This entry seeks the biaxial strain in the (001) plane at which Ta2WMo2 (Fmmm) has a volume per atom of 16.5 Å³. A deviation of 0.1 Å³ is accepted. The runs use PET-OMat-S in UPET. Each run must use one of the settings -1.5, 0, +1.5 and +3 %.

The search starts at 0 %. The value there is 16.8 Å³.

It is known that stretching a crystal usually gives it more volume. The value reached so far is too high. The next run therefore uses −1.5 %. Its result is 16.5 Å³.

This lies within the tolerance, and the search ends.